Which of 12 crystals of four elements has a Young's modulus of 48 GPa, within 10 GPa? The Young's modulus is calculated for one candidate at a time with MACE-MPA-0 in MACE 0.3.16.

From earlier calculations, the candidates have the following volumes per atom.

| candidate | structure | volume per atom (Å³) |
|---|---|---|
| ZrHfAl4O10 | Amm2 | 11.4 |
| NiCu2Pd3Sn2 | Pmmm | 15.3 |
| Na2MnCoAs2 | P-4m2 | 18.6 |
| NbCrWN3 | P3m1 | 9.9 |
| Al2GaIn4Sb7 | R3m | 33.4 |
| La2YCu3O6 | C2/m | 17.5 |
| ScAlGa2N4 | P2/m | 9.9 |
| CrW2MoC4 | Pmm2 | 9.9 |
| ZrTa3Nb2N3 | Cm | 14.0 |
| CaCoPdAs2 | I-4m2 | 18.0 |
| Be2GeSnAs4 | I-4 | 21.5 |
| AlGa4InP6 | R3 | 21.9 |

The choice is guided by earlier results for crystals of four elements, in which the Young's modulus is mostly lower where the volume per atom is larger.

1. The first calculation, of NbCrWN3, yields 376 GPa.
2. Too high, so the search turns to a larger volume per atom, choosing AlGa4InP6 (21.9 Å³), which gives 104 GPa.
3. The value is too high. Al2GaIn4Sb7 is calculated next, because its volume per atom of 33.4 Å³ is larger. The result is 52 GPa.

This crystal is therefore the one sought, and the search ends.